Using VASP 6.6.1 with AM05, we search for the pressure that brings the lattice parameter a of GeTe (R3m) to 4.148 Å within 0.004 Å. No setting other than 0, 1, 2, 3 and 4 GPa can be sampled.

At 0 GPa, the initial calculation yields 4.168 Å.

1 GPa is chosen next because the value is too high and pressure usually shortens the lattice parameters. This run gives 4.147 Å. This lies within the tolerance, and the search ends after two runs.